My goal was a minimum direct gap of 1.373 eV for Ga2S3 (R-3c), within 0.020 eV, by adjusting the biaxial strain in the (0001) plane. I did the calculations in VASP 6.6.1 at the mBJ level. The crystal structures I started from were relaxed with PBE. Any run I do has to be at one of 0, +1.2, +2.4 and +3.6 %, as no other settings are possible.

Starting at +1.2 %, I got a value of 1.651 eV. That is too high, and from one run I couldn't tell which way to go, so I tried +2.4 % next. It gave 1.519 eV. From a linear estimate based on the last two results, the target should lie near +3.7 %. I ran the closest available setting, +3.6 %, and got 1.366 eV. That falls within the tolerance, so I did not need further runs. It took three runs in all.